At what pressure does the volume per atom of CaMn2Sb2 (P-3m1) reach 24.469 Å³, within 0.100 Å³? We answer this with calculations using r2SCAN in the unnamed code. Only the following settings are available for runs: 0, 2, 4 and 6 GPa.

Starting at 0 GPa, we find 26.396 Å³. At this stage the value is too high. Physics helps with the next step: pressure lowers the volume per atom. We therefore choose 4 GPa, which gives 24.506 Å³. That is within the tolerance, and the search is complete.